Finding the pressure that gives MoP (WC type) the right mean nearest-neighbour distance

To settle which pressure yields a mean nearest-neighbour distance of 2.420 Å for MoP (WC type), within 0.002 Å, a series of PBEsol calculations was run in VASP. Runs are available at 0, 4, 8 and 16 GPa and at no other settings.

The search begins at 0 GPa, where the result is 2.439 Å. So far the result is too high. Physics offers a guide here: pressure usually brings the atoms closer together. Following that hint, the next run uses 4 GPa and yields 2.426 Å. The last step went the right way but not far enough, so the next run goes further, to 8 GPa. It gives 2.415 Å. In the end no setting hits the mark. The neighbouring settings 4 GPa and 8 GPa give results that bracket the target of 2.420 Å, yet neither falls within the tolerance. The closer of the two is 8 GPa, at 2.415 Å, and a straight line between the two results would reach the target at roughly 6.2 GPa.

The following table brings all of the runs together, keeping the order in which they were done.

| pressure (GPa) | mean nearest-neighbour distance (Å) |
|---|---|
| 0 | 2.439 |
| 4 | 2.426 |
| 8 | 2.415 |